# A wanted maximum zone-centre phonon frequency without LO shift among crystals of space group P3m1 that contain arsenic: work so far

The question is which of 9 crystals of space group P3m1 that contain arsenic has a maximum zone-centre phonon frequency without LO shift of 280 cm⁻¹, within 7 cm⁻¹. I answer it by calculating the candidates one after another with r2SCAN in VASP 6.6.1.

I start from earlier calculations, which give the volume per atom for every candidate:

| candidate | volume per atom (Å³) |
|---|---|
| BaMg2AsP | 25.99 |
| Ga2InAsP2 | 22.92 |
| CaMg2AsP | 22.40 |
| Ga2SbAs3 | 26.56 |
| AlGa2As2P | 21.95 |
| SrMg2AsP | 24.08 |
| GaB2SbAs2 | 18.20 |
| Ga2SbAs | 25.80 |
| InAgAsCl | 28.07 |

For crystals of space group P3m1 that contain arsenic, the maximum zone-centre phonon frequency without LO shift is mostly lower where the volume per atom is larger, according to earlier results. This guided my choice. First I calculated BaMg2AsP, and the maximum zone-centre phonon frequency without LO shift is 304 cm⁻¹. The value is above the target. I therefore chose Ga2SbAs3, with its larger volume per atom of 26.56 Å³, and got 277 cm⁻¹. With this result, I have found the crystal I was looking for, after two runs.